**Matching a required density within crystals of two elements**

The density of 12 crystals of two elements is calculated one candidate at a time, with PBEsol in Quantum ESPRESSO, until one reaches 3.4 g/cm³ within 0.4 g/cm³.

Each candidate is listed with its known mean atomic mass:

\begin{tabular}{lr}
\hline
candidate & mean atomic mass (u) \\
\hline
Co3Ag (P-6m2) & 71 \\
WP (rock salt) & 107 \\
RbBi2 (cubic Laves) & 168 \\
Ag2Te (I4/mmm) & 114 \\
Hg2Pd (P4/mmm) & 169 \\
TiSi (CsCl type) & 38 \\
HfNi2 (cubic Laves) & 99 \\
CrCl2 (Pnn2) & 41 \\
Ca3Ga (Fm-3m) & 47 \\
AlO (Immm) & 21 \\
PdGe (P6\_3/mmc) & 90 \\
SrLi3 (Cu3Au type) & 27 \\
\hline
\end{tabular}

Earlier results for crystals of two elements show that a higher mean atomic mass mostly goes with a higher density. This guides the choice of candidates.

The first candidate is Co3Ag, with a density of 9.8 g/cm³.

The value lies above the target, so AlO is chosen for its lower mean atomic mass, 21 u. It yields 2.8 g/cm³.

Following a linear estimate, the target should lie at a mean atomic mass of about 25 u. No remaining crystal is closer to this than SrLi3, at 27 u. Its result is 1.5 g/cm³.

Against the rule of thumb, SrLi3 moved the result away from the target. The mean atomic mass does not decide alone. Since the value is too low, CrCl2 is tried next for its higher mean atomic mass of 41 u. It gives 3.2 g/cm³.

This is within the tolerance, and the search stops at this crystal after four runs.